The aim is to find the pressure at which the volume per atom of CsCaBr3 (cubic perovskite) reaches 31.283 Å³, within 0.300 Å³. This is determined by calculations with r2SCAN in VASP. The set of admissible settings is restricted to 0, 1.5, 3 and 6 GPa.

Starting at 0 GPa, the value obtained is 37.281 Å³. At this stage the result is too high. It is known that pressure lowers the volume per atom. The search therefore moves to 3 GPa, where the calculated value is 33.590 Å³. Fitting a straight line to the two most recent runs gives an estimate of about 4.9 GPa. The nearest setting that can be used is 6 GPa, where the result is 31.258 Å³. This result is within the tolerance, and the search ends after three runs.